We look for the strain along [0001] under uniaxial stress at which InAlSb2 (R3m) has a mean nearest-neighbour distance of 2.737 Å, within 0.001 Å. The runs use PBE in CP2K. Runs can be carried out at -3, -2, -1 and 0 % and at no other setting.

Starting at 0 % gives 2.744 Å. With the value too high, the next setting is chosen on the side indicated by physics: stretching a crystal usually moves its atoms apart. This gives -2 %, with the result 2.729 Å. The linear estimate from the last two runs is about -0.9 %. The next run is at the nearest setting, -1 %, and gives 2.737 Å. The tolerance is met, so no further run is needed.